Which of 13 crystals that contain aluminium has a band gap of 2.16 eV, within 0.10 eV? The band gap is calculated with PBE0 in PySCF 2.15.1, one candidate at a time. The geometries used here had been relaxed with PBEsol.

Each candidate is listed with its mean atomic mass, which is known beforehand.

| candidate | structure | mean atomic mass (u) |
|---|---|---|
| ScAlN2 | P4/mmm | 25 |
| Al3SbAsP | Cm | 51 |
| AlBP2 | P-4m2 | 25 |
| Al2GaAsP2 | P3m1 | 43 |
| GaAlAs2 | P-4m2 | 62 |
| GaAlP2 | P-4m2 | 40 |
| Al4Sb3P | Pmm2 | 63 |
| GaAlSb2 | P-4m2 | 85 |
| AlGa2InAs4 | P3m1 | 73 |
| AlCuTe2 | P3m1 | 86 |
| Al2In2Bi3P | Pmm2 | 118 |
| ScAl2GaN4 | P3m1 | 28 |
| AlInCu2Te4 | I-4 | 97 |

Earlier results for crystals that contain aluminium show that a higher mean atomic mass mostly goes with a smaller band gap. This is used to guide the choice of candidates.

The search is begun with ScAl2GaN4, for which 4.82 eV is obtained.

Since the result is too high, a higher mean atomic mass is required. The candidate AlInCu2Te4 (97 u) gives 1.93 eV.

A straight line through the last two results puts the target at a mean atomic mass of about 92 u. Of the remaining candidates, AlCuTe2 comes nearest (86 u) and gives 0.51 eV.

Contrary to the rule of thumb, the result for AlCuTe2 moved away from the target. The mean atomic mass is therefore not a sufficient guide, and the search is continued. As the value lies below the target, Al2GaAsP2 is selected, having a lower mean atomic mass of 43 u. It gives 2.83 eV.

By a straight line through the last two points, the target lies near a mean atomic mass of 55 u. Al3SbAsP, with 51 u, comes closest and gives 2.14 eV.

This is the crystal that was sought, and the search ends after five runs.